### The biaxial strain in the (001) plane at which SrO (rock salt) attains a chosen density

For SrO (rock salt), we searched for the biaxial strain in the (001) plane that brings the density to 4.936 g/cm³, allowing a deviation of 0.010 g/cm³, using r2SCAN+D3(BJ)-ATM as implemented in the unnamed plane-wave code. Runs are available at -1.6, -0.8, 0, +0.8 and +1.6 % and at no other settings.

Beginning at 0 %, we find 5.055 g/cm³. The value so far is too high. Since stretching a crystal usually lowers its density, the next run moved to +0.8 %, which gave 4.995 g/cm³. From a straight line through the last pair of results, the target should be reached near +1.59 %. The nearest setting available to us is +1.6 %, and it yields 4.936 g/cm³. The result falls within the tolerance, so this setting is the one we keep.

We list the complete sequence of runs below, from first to last.

| strain (%) | density (g/cm³) |
|---|---|
| 0 | 5.055 |
| 0.8 | 4.995 |
| 1.6 | 4.936 |